We search 13 crystals of three elements for one with a shear modulus of 52.0 GPa within 4.0 GPa, calculating shear modulus with SevenNet-l3i5 in SevenNet 0.13.0 for one candidate at a time.

Earlier calculations give the mean nearest-neighbour distance of each candidate:

```
candidate,structure,mean nearest-neighbour distance (Å)
MgCdO2,P4/nmm,2.1377
MgSnAs2,R3m,2.6142
MnGeO4,Cmmm,1.9101
NaCuO2,C2/m,1.9918
IrWO5,Amm2,1.9072
HfTiC2,Pmmn,2.2135
Mn2GeO4,spinel,1.9256
Cs3KBr4,Im-3m,3.7476
MgSnBi2,R3m,2.9325
Ni3CuSn2,P6/mmm,2.5909
Al2Co3Ni3,P-6m2,2.4985
In8As3P5,Pm,2.5961
Ta2MnFe,P4/mmm,2.6221
```

Previous results for crystals of three elements establish a tendency for the shear modulus to be lower where the mean nearest-neighbour distance is larger. The search makes use of this.

The search starts with MgSnAs2: 13.4 GPa. The last value lies below the target. Moving to a smaller mean nearest-neighbour distance, MgCdO2 (2.1377 Å) is calculated, and 56.8 GPa is obtained. Assuming a straight line through the last two results, the target lies at a mean nearest-neighbour distance of about 2.1904 Å. HfTiC2 (2.2135 Å) is closest and yields 173.3 GPa. For HfTiC2, the deviation from the target increased against expectation. Mean nearest-neighbour distance alone does not determine the outcome. Since the result is too high, the next candidate has a larger mean nearest-neighbour distance. In8As3P5, with 2.5961 Å, gives 28.4 GPa. A linear estimate in mean nearest-neighbour distance gives about 2.5338 Å. The best match left is Al2Co3Ni3 (2.4985 Å), with 53.2 GPa. With this result, the crystal matching the target of 52.0 GPa is found.